At what biaxial strain in the (11-20) plane does the volume per atom of SiO2 (P6_222) reach 13.42 Å³, within 0.03 Å³? Calculations with r2SCAN+D4 in VASP 6.6.1 answer this. Runs are possible only at -2, -1, 0, +1 and +2 %.

A first calculation at 0 % gives 13.64 Å³. The result is too high, and stretching a crystal usually gives it more volume. So -2 % is the next setting. It yields 13.37 Å³.

Since the target falls between the values at -2 % and 0 %, -1 % comes next. This gives 13.50 Å³. Between -2 % and -1 % there is no further setting to try. Their results enclose 13.42 Å³ but lie outside the tolerance. -2 % comes closest, with 13.37 Å³. Interpolating gives roughly -1.6 %.